Finding the biaxial strain in the (001) plane that gives Cr4AlCuS8 (F-43m) a set volume per atom

At which biaxial strain in the (001) plane would the volume per atom of Cr4AlCuS8 (F-43m) come to 17.81 Å³, within 0.03 Å³? We answered this with PBE runs in Quantum ESPRESSO. Only the settings -1.5, -0.75, 0, +0.75 and +1.5 % were accessible to the calculations.

At 0 %, the first result was 17.66 Å³. So far the value had been too low. As stretching a crystal usually gives it more volume, the search continued at +0.75 %, where the result was 17.79 Å³. At +0.75 %, with 17.79 Å³, the target of 17.81 Å³ was met. The search took two runs.